This search covers 12 crystals that contain selenium. The target is a minimum direct gap of 1.057 eV, within 0.050 eV, and each candidate gets its own PBEsol run in GPAW. Before the calculations, the structures were relaxed with PBE.

Known values of the mean atomic mass for the candidates:

| candidate | mean atomic mass (u) |
|---|---|
| Mg2Cd2TeSe3 (P3m1) | 79.7 |
| CaAl4PbSe8 (P422) | 70.5 |
| ZnCd5SeS5 (P3m1) | 72.2 |
| Cs5NaSe3 (P-62m) | 102.7 |
| Ge2SnTe2Se (Cm) | 99.7 |
| Bi2Sb2Te3Se3 (Cm) | 128.1 |
| Zn2SeS (Cm) | 60.4 |
| Na3PSe4 (P-42_1c) | 52.0 |
| GeSn2Te2Se (P2_1/m) | 107.4 |
| Li2TaNbSe6 (R3) | 76.2 |
| Cd2PbSeS2 (P3m1) | 95.9 |
| GaTlSe2 (I222) | 108.0 |

Earlier results show a trend for crystals that contain selenium. A higher mean atomic mass usually comes with a smaller minimum direct gap. We choose candidates with this in mind.

First candidate: Bi2Sb2Te3Se3, with 0.196 eV.

That falls short. A lower mean atomic mass should help, so we take Ge2SnTe2Se with 99.7 u. It yields 0.347 eV.

Since the result is too low, the next candidate has a lower mean atomic mass: Li2TaNbSe6, at 76.2 u, giving 0.362 eV.

The value is below the target. We move to a lower mean atomic mass and try Na3PSe4 (52.0 u), which gives 1.049 eV.

The result meets the target of 1.057 eV, so this is our crystal.